Task: find which of 9 crystals that contain zinc had a band gap of 3.32 eV, within 0.06 eV. The band gap was calculated with revPBE+D3(BJ) in Quantum ESPRESSO 7.5, one candidate at a time. Structures used here came from an earlier relaxation with PBE+D3(BJ). Known beforehand, the mean atomic mass of each candidate is listed below.

```
candidate  structure  mean atomic mass (u)
Zn2PI            R3m                 72.16
MgZnAsI         P3m1                 72.88
MgZnH4O4        P2/m                 15.77
ZnBeTeSe        Pmm2                 70.24
ZnHgAsI         P3m1                116.95
CaZnAsI         P3m1                 76.82
ZnCdAsI         P3m1                 94.90
ZnSnO2          P4mm                 54.02
ZnPbSeS         P3m1                 95.90
```

Previous results for crystals that contain zinc had shown that the band gap was mostly smaller where the mean atomic mass was higher. This was used to pick candidates.

The first crystal calculated was ZnCdAsI, with a result of 0.30 eV. Below target, so the search went to ZnSnO2, whose mean atomic mass of 54.02 u is lower. Result: 1.57 eV. Too low, so a crystal with a lower mean atomic mass was taken next: MgZnH4O4 (mean atomic mass 15.77 u). It gave 3.33 eV. Its result lay within the tolerance, so this was the crystal looked for. The search ended after three runs.